We seek the biaxial strain in the (10-10) plane that brings the mean nearest-neighbour distance of AlIn3O6 (R3) to 1.969 Å. The tolerance is 0.002 Å. Calculations use LDA in VASP 6.6.1. Calculations are available only at -2, -1, 0, +1 and +2 %.

At +1 %, the result is 1.985 Å. The value so far is too high. Since stretching a crystal usually moves its atoms apart, the next run uses 0 %. It gives 1.979 Å. A linear estimate from the last two runs gives about −1.7 %. We run at −2 %, the closest setting, and obtain 1.960 Å. A straight line through the last two points meets the target near −1.1 %. We take −1 %, the nearest setting, which gives 1.969 Å. The tolerance is met, and the search ends here.